This search asks at which biaxial strain in the (0001) plane TaNbAg2O6 (R3) reaches a volume per atom of 12.51 Å³, within 0.02 Å³. CP2K 2026.2 with rev-vdW-DF2 supplies the values. The available runs use -2, -1, 0, +1 and +2 %, and nothing lies in between.

A first run at 0 % returns 12.27 Å³.

So far the value is too low. We know that stretching a crystal usually gives it more volume. This points to +2 % as the next setting, and it yields 12.52 Å³.

This lies within the tolerance, so the search stops after two runs.